**Finding the strain along [001] under uniaxial stress that gives MgF2 (rutile) the right transverse strain**

The aim here is to find the strain along [001] under uniaxial stress at which the transverse strain of MgF2 (rutile) reaches 0.6 %, within 0.1 %. Calculations with PBEsol in GPAW 26.7.0 provide the answer. Runs are available at -2, -1, +1 and +2 % and at no other settings.

Starting at +2 %, the calculation returns -0.6 %. So far the result is too low. Physics offers a guide here: a crystal that is stretched in one direction usually shrinks across it. Following that hint, the next run uses +1 % and yields -0.3 %. A straight line through the last two runs reaches the target at about -2.0 %. The nearest available setting is -2 %, which gives 0.6 %. That falls inside the tolerance, which brings the search to a close.